Finding the strain along [100] under uniaxial stress at which Si5Sn (I-4m2) reaches a set volume per atom

Calculations with PBEsol in VASP 6.6.1 determine at which strain along [100] under uniaxial stress the volume per atom of Si5Sn (I-4m2) reaches 22.058 Å³, to within 0.030 Å³. Only the settings -3.6, -2.4, -1.2 and 0 % can be computed.

At 0 %, the first run yields 22.141 Å³. The value so far is too high. Since stretching a crystal usually gives it more volume, the next run uses -2.4 %, which gives 21.841 Å³.

Drawing a straight line through the last two points puts the target near -0.7 %. At -1.2 %, the nearest available setting, the value is 21.992 Å³. The search ends without a match. The neighbouring settings -1.2 % and 0 % give results on either side of 22.058 Å³, both outside the tolerance. -1.2 % comes closest, with 21.992 Å³. Linear interpolation puts the target at about -0.7 %.